## Finding a wanted density among crystals of three elements

The aim is to find, among 8 crystals of three elements, a crystal whose density is 6.499 g/cm³ within 0.200 g/cm³. We use MACE-MPA-0 in MACE and calculate one candidate at a time. The mean atomic mass is already known for every candidate and is listed below.

```
candidate  structure  mean atomic mass (u)
GaB2As3         Imm2                  52.7
Co4NiSi10       I4/m                  38.4
RuSnAs2          R3m                  92.4
GdLuO3          P3m1                  76.0
SrCu2As2      I4/mmm                  72.9
Fe2NiIr         P3m1                  90.7
TaInB4          Pmmm                  56.5
Nb2Cd3P4       P-43m                  71.9
```

For crystals of three elements, earlier results suggest that the mean atomic mass and the density tend to rise together. That helps in choosing which candidate to try. For GaB2As3, the first candidate, the density is 5.319 g/cm³. Too low, so we pick a higher mean atomic mass. For Nb2Cd3P4, with 71.9 u, we get 5.261 g/cm³. The result for Nb2Cd3P4 moved away from the target, against the rule of thumb. So the mean atomic mass is not all that counts. We continue the search. Since the value is too low, we move to GdLuO3, which has a higher mean atomic mass (76.0 u). The result is 9.322 g/cm³. A straight line through the last two results puts the target at a mean atomic mass of about 73.1 u. Of the crystals left, SrCu2As2 comes nearest, at 72.9 u, and gives 6.324 g/cm³. This is the crystal we were after, which ends the search after four runs.